### Search among crystals that contain arsenic for a target maximum zone-centre phonon frequency without LO shift

Which of 14 crystals that contain arsenic has a maximum zone-centre phonon frequency without LO shift of 281.3 cm⁻¹, within 20.0 cm⁻¹? The maximum zone-centre phonon frequency without LO shift is calculated with PET-MAD-S 1.6 in UPET 0.3.1, one candidate at a time.

Values of the bulk modulus from earlier calculations are collected below for all candidates.

| candidate | structure | bulk modulus (GPa) |
|---|---|---|
| In8Sb3As2P3 | P3m1 | 53.3 |
| Ga5In3As4N4 | P3m1 | 88.3 |
| TaNbAsN | Cm | 216.0 |
| B4Sb2AsP | P3m1 | 127.6 |
| In2AsP | Pca2_1 | 59.1 |
| Al6AsP5 | P3m1 | 77.6 |
| Al5Sb2As3 | Imm2 | 59.6 |
| B4SbAs2P | R3m | 133.5 |
| In4B4As3P5 | Pmm2 | 93.5 |
| Al6InAs6P | Imm2 | 67.5 |
| Al3Ga2As3N2 | R3m | 94.8 |
| AlIn5As4P2 | Pm | 60.6 |
| ScIrAs | P-62m | 155.1 |
| Ga2InBi2As | I-4m2 | 43.8 |

Among crystals that contain arsenic, a higher bulk modulus has mostly gone with a higher maximum zone-centre phonon frequency without LO shift in earlier results. The search uses this as a guide. TaNbAsN is the first candidate. Its maximum zone-centre phonon frequency without LO shift is 511.5 cm⁻¹. Since the result is too high, ScIrAs is chosen for its lower bulk modulus (155.1 GPa). It gives 268.7 cm⁻¹. With the target of 281.3 cm⁻¹ met within the tolerance, this crystal is the one that was looked for.